# A hunt through crystals with the rock-salt structure that contain oxygen for a given density

The task: find, among 8 crystals with the rock-salt structure that contain oxygen, a crystal whose density comes within 0.10 g/cm³ of 5.15 g/cm³. VASP computes one candidate after the other with revPBE. For each candidate, the table lists the mean atomic mass, which is known beforehand.

| candidate | mean atomic mass (u) |
|---|---|
| MgO | 20.15 |
| SrO | 51.81 |
| NiO | 37.35 |
| CdO | 64.20 |
| CaO | 28.04 |
| MnO | 35.47 |
| FeO | 35.92 |
| CoO | 37.47 |

The search draws on a trend in earlier results for crystals with the rock-salt structure that contain oxygen. Those with a higher mean atomic mass mostly show a higher density. NiO goes first, with a density of 6.44 g/cm³. That is too high, so we pick a crystal with a lower mean atomic mass: CaO, with 28.04 u. It gives 3.20 g/cm³. A linear estimate from the last two results points to a mean atomic mass near 33.64 u. The closest candidate left is MnO, at 35.47 u, which yields 5.16 g/cm³. This is the crystal the search is after, found after three runs.